The task is to find the biaxial strain in the (110) plane at which SnO2 (rutile) has a band gap of 2.479 eV, to within 0.050 eV. The calculations use LAK in VASP. Keep in mind that runs exist only for -2.4, -1.2, 0, +1.2 and +2.4 %, so the answer must be one of these settings.

We begin at +1.2 %, where the calculation gives 1.670 eV. That lies too low. To learn which way the value moves, a second run is made at 0 %. It gives 1.934 eV. The last two results, joined by a straight line, reach the target at about -2.5 %. Taking the nearest available setting, -2.4 %, gives 2.467 eV. That result is close enough to the target of 2.479 eV, and no further runs are needed.

Each run mentioned above appears in the table below, listed in the order of execution.

| strain (%) | band gap (eV) |
|---|---|
| 1.2 | 1.670 |
| 0 | 1.934 |
| -2.4 | 2.467 |